## Target lattice parameter c for Pd2Ge (P-62m) and the share of Pd replaced by Ni that gets there

The question is at what share of Pd replaced by Ni the lattice parameter c of Pd2Ge (P-62m) reaches 3.0508 Å, to within 0.0200 Å. It is answered by calculations with r2SCAN in VASP. Worth bearing in mind that runs are limited to 0, 33.3, 50, 83.3 and 100 %.

We begin at 33.3 %, which gives 3.2095 Å. As the value is too high and a single run gives no direction, the next run is at 0 %. It comes out at 3.5136 Å. On a straight line through the last two results, the target would lie at about 51 %. The nearest setting to hand is 50 %. It gives 3.0429 Å. That is within the tolerance of the target, so the search stops here after three runs.

The runs above are tabulated here in the sequence they were done.

```
share replaced (%)   c (Å)
33.3                3.2095
0                   3.5136
50                  3.0429
```